The question is which of 12 crystals of space group P4mm has a maximum zone-centre phonon frequency without LO shift of 539 cm⁻¹, within 10 cm⁻¹. I calculated the maximum zone-centre phonon frequency without LO shift for one candidate at a time, with MACE-MPA-0+D3(BJ) in MACE. Below is the mean atomic mass of each candidate, known before the search.

```
candidate    mean atomic mass (u)
ZrSnO3                      51.59
SrTi2PbO6                   48.65
KYTaInO6                    51.98
CaTi3Pb2O9                  49.47
TlSbO2                      89.53
SrCaZr2O6                   40.61
ScAl2InN4                   33.72
MgHfO3                      50.16
CaZr3Pb2O9                  58.14
Cu2Bi2SeSO2                 86.01
CdPbO2                      87.90
Zn3Pb5O8                    85.01
```

The choice was guided by earlier results for crystals of space group P4mm. In those, a higher mean atomic mass mostly came with a lower maximum zone-centre phonon frequency without LO shift.

I started with TlSbO2, which gives 426 cm⁻¹. Too low, so I picked Zn3Pb5O8, whose mean atomic mass is lower at 85.01 u. Its result is 542 cm⁻¹. This is the one. The search among the crystals stops here.